### Adjusting strain along [001] under uniaxial stress to reach a target minimum direct gap in SnO2 (rutile)

This search looks for the strain along [001] under uniaxial stress that brings the minimum direct gap of SnO2 (rutile) to 1.010 eV within 0.020 eV. All runs use LDA in CP2K 2026.2. We can run the calculations at -3, -1.5, 0, +1.5 and +3 %, and at no other settings.

The first run, at 0 %, gives 1.080 eV.

Next comes −1.5 %, because the value is too high and one run alone does not tell which way to go. This gives 1.192 eV.

The linear estimate through the last two points is about +0.9 %. At +1.5 %, the nearest setting available, the result is 0.969 eV.

At this point the search stops with no setting inside the tolerance. For the neighbours 0 % and +1.5 % the results enclose 1.010 eV, and the nearer one is +1.5 %, with 0.969 eV. Drawing a straight line between the two results gives about +0.9 % for the target.